The strain along [11-20] under uniaxial stress at which the band gap of MgCdS2 (R-3m) reaches 2.229 eV, within 0.005 eV, was sought by calculations at the HSE06@PBE level with GPAW. The calculations were based on structures relaxed in advance with PBE. No runs can be carried out except at -2.4, -1.6, -0.8 and 0 %.

The search was started at 0 %. The result was 2.333 eV. A value above the target was obtained in the first run, which used a setting at one end of the range. The search is therefore continued on the one remaining side, with −1.6 %. The result is 2.264 eV. The last two results, joined by a straight line, place the target at about −2.41 %. At −2.4 %, the nearest setting available, 2.228 eV was obtained. This lies within the tolerance, and the search is ended.